The minimum direct gap of crystals that contain carbon: finding a suitable crystal

Our task is to find, among 15 crystals that contain carbon, a crystal whose minimum direct gap equals 6.923 eV within 0.300 eV. Calculations with GLLB-SC in GPAW are carried out for one candidate at a time. Before these calculations, the structures were relaxed with a different method, PBE. For all candidates, the mean atomic mass is known in advance. The values are as follows.

| candidate | structure | mean atomic mass (u) |
|---|---|---|
| ZrSi5C6 | P3m1 | 25.3 |
| SiGeC14 | Imm2 | 16.8 |
| CaCN2 | R-3m | 20.0 |
| HfSi5C6 | P3m1 | 32.6 |
| Ga2CS | R3m | 45.9 |
| SiGePb2C4 | P3m1 | 70.4 |
| Sr2SiCO6 | R32 | 31.1 |
| Si7SnC8 | Cm | 25.7 |
| Li2CO3 | C2/c | 12.3 |
| ZrSi7C8 | P3m1 | 24.0 |
| GeSiC2 | P6_3mc | 31.2 |
| CO2 | P4_12_12 | 14.7 |
| SiSn3C4 | P-43m | 54.0 |
| SiSnC2 | P-4m2 | 42.7 |
| KCaCO3F | P-6m2 | 22.6 |

Earlier results for crystals that contain carbon show that those with a higher mean atomic mass mostly have a smaller minimum direct gap. This guides the choice of the next candidate. Starting with SiSnC2, we obtain 2.916 eV. This is too low, so a crystal with a lower mean atomic mass is taken next: KCaCO3F, with a mean atomic mass of 22.6 u. It gives 8.750 eV. Joining the last two results by a straight line, we expect the target at a mean atomic mass of roughly 28.9 u. Among the candidates left, Sr2SiCO6 (31.1 u) is nearest, and its result is 7.082 eV. The value is within the tolerance of the target, and this crystal is the one sought.